Our target is a band gap of 0.90 eV, with a tolerance of 0.20 eV, somewhere among 10 crystals of space group P4/nmm. We calculate the candidates one by one with PBE+D3(BJ) in GPAW. We start from the formation energy of the candidates, taken from earlier calculations and collected in the table below.

```json
[
  {"candidate": "GaAuSe2", "formation energy (eV/atom)": -0.2336},
  {"candidate": "CaGeF4", "formation energy (eV/atom)": -2.9419},
  {"candidate": "GaAuS2", "formation energy (eV/atom)": -0.3178},
  {"candidate": "CaPbF4", "formation energy (eV/atom)": -2.9723},
  {"candidate": "CaSnF4", "formation energy (eV/atom)": -3.0242},
  {"candidate": "CuSe", "formation energy (eV/atom)": -0.0306},
  {"candidate": "PIF4", "formation energy (eV/atom)": -1.8389},
  {"candidate": "CuBr", "formation energy (eV/atom)": -0.3211},
  {"candidate": "LiBeP", "formation energy (eV/atom)": -0.6280},
  {"candidate": "CaHBr", "formation energy (eV/atom)": -1.5210}
]
```

Earlier results for crystals of space group P4/nmm show that those with a higher formation energy mostly have a smaller band gap. This guides which candidate to try next. The search begins with CaGeF4, whose band gap is 4.20 eV. Since the value is too high, we pick LiBeP, whose formation energy is higher at -0.6280 eV/atom. The calculation gives 1.13 eV. Drawing a straight line through the last two results, we expect the target near a formation energy of -0.4546 eV/atom. The closest remaining candidate is CuBr at -0.3211 eV/atom, which gives 0.91 eV. Its result is within the tolerance, so the search stops here with this crystal as the answer.